Which of 12 crystals that contain cadmium has a band gap of 3.514 eV, to within 0.100 eV? The band gap is obtained candidate by candidate from HSEsol calculations in VASP 6.6.1. A relaxation with PBEsol preceded these calculations and supplied the crystal structures.

The table below lists the candidates together with their known mean atomic mass.

```
candidate,structure,mean atomic mass (u)
ZnCd3SeS3,R3m,72.22
ZnCdO2,P-4m2,52.45
V2CdO6,C2/m,34.48
Ga2CdTe4,I-4,108.89
Cd6TeSeS4,P3m1,84.11
Cd3SeS2,I-4m2,80.05
Ga2CdS4,I-4,54.30
Zn3Cd2SeS4,R3m,62.82
CdS,zinc blende,72.23
Tl2CdTe4,I-4,147.37
CdSe,zinc blende,95.69
MgCd2SeS2,P3m1,65.37
```

Earlier calculations on crystals that contain cadmium indicate that mean atomic mass and band gap mostly move in opposite directions: a higher mean atomic mass usually accompanies a smaller band gap. The candidates are chosen accordingly.

MgCd2SeS2 is taken first and gives 1.973 eV. Since the result is too low, ZnCdO2 is chosen next for its lower mean atomic mass (52.45 u). Its calculation yields 1.340 eV. With ZnCdO2, the result moves away from the target, which shows that the mean atomic mass is not all that counts. The search is continued. As the result falls short of the target, the next candidate has a lower mean atomic mass. This is V2CdO6, at 34.48 u, which gives 3.482 eV. The result matches the target of 3.514 eV within the tolerance, so this is the crystal that was looked for.